To identify which of 8 crystals that contain gallium has an effective electron mass of 0.12 mₑ, within 0.01 mₑ, candidates are calculated singly with PBE+D4 in VASP. Prior to these calculations, the structures were relaxed with PBE+D3(BJ). Values of minimum direct gap for all candidates are available from previous calculations:

```
candidate   structure  minimum direct gap (eV)
Ga2TeSe          P3m1                      0.3
Ga3InSe3S        P3m1                      0.6
Ga4TeSe2S        P3m1                      0.3
Ga3InSe4         P3m1                      0.6
Ga2In2Se3S       P3m1                      0.6
Ga4TeSe3         P3m1                      0.4
Ga3InS4          P3m1                      1.3
GaIn3Se3S          Cm                      0.5
```

In earlier results for crystals that contain gallium, the effective electron mass is mostly larger when the minimum direct gap is larger. This relation is used to select the next candidate. First, Ga2TeSe is calculated. Its effective electron mass is 0.07 mₑ. Since the value falls short of the target, a crystal with a larger minimum direct gap is chosen next. This is Ga3InSe3S, at 0.6 eV, which gives 0.12 mₑ. The result agrees with the target of 0.12 mₑ within the tolerance. The search ends with this crystal.